### Finding a target ionisation energy among films that contain aluminium

We calculate the ionisation energy of 8 films that contain aluminium one by one with revPBE+D3(BJ) in CP2K 2026.2 until one lands within 0.06 eV of 6.58 eV. These calculations use structures previously relaxed with PBE.

Earlier calculations give the band gap of each candidate, as listed below.

\begin{tabular}{lrrr}
\hline
candidate & crystal structure & film & band gap (eV) \\
\hline
InAlN2(11-20) & P3m1 & 5.0 Å & 0.7 \\
AlB3N4(11-20) & P3m1 & 4.1 Å & 1.8 \\
AlH3(11-20) & R-3c & 6.7 Å & 2.3 \\
AlGaInP3(010) & Cm & 6.0 Å & 0.7 \\
Al2GaIn2P5(11-20) & R3m & 8.0 Å & 1.5 \\
GaAlN2(100) & Pmn2\_1 & 4.8 Å & 1.6 \\
AlGaO3(11-20) & R-3 & 7.4 Å & 2.2 \\
Al2AsP(11-20) & R3m & 6.0 Å & 0.4 \\
\hline
\end{tabular}

Among films that contain aluminium, those with a larger band gap mostly have a higher ionisation energy, according to earlier results. We use this to choose the next candidate.

The search begins with AlGaInP3(010). Its ionisation energy comes out at 5.50 eV.

That is too low, so the next candidate has a larger band gap: AlB3N4(11-20), at 1.8 eV. It gives 5.14 eV.

Contrary to the guiding rule, AlB3N4(11-20) lands further from the target. The band gap does not decide the outcome alone, and we go on. To raise the value, we pick a crystal with a larger band gap, AlH3(11-20) at 2.3 eV. It gives 6.59 eV.

That value meets the target, which identifies this crystal and ends the search.